## Searching crystals that contain tin for a chosen maximum zone-centre phonon frequency without LO shift

Here we look for a crystal with a maximum zone-centre phonon frequency without LO shift of 356 cm⁻¹, within 10 cm⁻¹, among 11 crystals that contain tin. One candidate at a time is calculated with LDA using CP2K. Earlier calculations give the volume per atom of each candidate, listed in the table below.

```
candidate,structure,volume per atom (Å³)
Si2Ge3Sn,Imm2,22.54
HgSnSe2,P-4m2,31.95
SnPbSe2,R-3m,26.34
SnSb2Te4,R-3m,31.14
HgSnS2,P-4m2,28.31
HgSnTeSe,Pm,26.57
TiSnS4,Imma,20.36
SnSeS,C2/m,23.23
Si3SnC4,P-43m,11.22
Si7Sn,Amm2,21.02
Si3Ge6SnPb2,P31m,24.33
```

For crystals that contain tin, earlier results show a common pattern: when the volume per atom is larger, the maximum zone-centre phonon frequency without LO shift is mostly lower. Let's use that to pick candidates.

The first candidate is SnPbSe2, and its maximum zone-centre phonon frequency without LO shift comes out as 145 cm⁻¹. That falls short, so the next candidate is TiSnS4, with a smaller volume per atom of 20.36 Å³. Its result is 368 cm⁻¹. From the last two results, a linear estimate points to a volume per atom of roughly 20.68 Å³. We try Si7Sn, whose volume per atom of 21.02 Å³ is nearest, and obtain 498 cm⁻¹. Contrary to expectation, Si7Sn moved the result away from the target. The volume per atom alone does not decide the outcome, and the search goes on. Because the result is too high, we choose Si3Ge6SnPb2, whose volume per atom of 24.33 Å³ is larger. Its result is 354 cm⁻¹. Here we have found the crystal we wanted, after four runs.